**Searching among films with (001) faces for a particular electron affinity**

Which of 13 films with (001) faces has an electron affinity of 4.14 eV, within 0.10 eV? I calculated the electron affinity with PBE in Quantum ESPRESSO, one candidate at a time. The geometries were relaxed beforehand, using PBEsol.

The table below lists the band gap for every candidate, taken from earlier calculations.

```
candidate      crystal structure                     film  band gap (eV)
Al2SiO5(001)                Cmcm                   13.6 Å            5.0
ZrSiO4(001)                    –    8 Å, O at the surface            4.2
TaNO(001)                 P2_1/c                    5.1 Å            2.0
Ge(001)                  diamond          8.5 Å, H-capped            1.2
SiGeO4(001)               P2_1/c                    7.0 Å            3.0
In3Tl2I5(001)                  –  12 Å, Tl at the surface            1.5
CsCl(001)              rock salt                    3.5 Å            4.4
ZnO(001)               rock salt                   17.1 Å            0.9
LiCl(001)              rock salt                   12.8 Å            5.9
LuN(001)               rock salt                    7.0 Å            0.4
LiMgN(001)                  Pnma                   12.5 Å            0.5
NaCl(001)              rock salt                    8.4 Å            5.1
Sn3S2O4(001)                   –    8 Å, S at the surface            0.9
```

In earlier results for films with (001) faces, a larger band gap is mostly paired with a smaller electron affinity. I used that pattern to decide which candidate to try.

First up is Al2SiO5(001), with an electron affinity of 2.80 eV. The value is too low, so the next candidate has a smaller band gap: SiGeO4(001), at 3.0 eV, giving 4.14 eV. So this is the crystal the search was meant to find.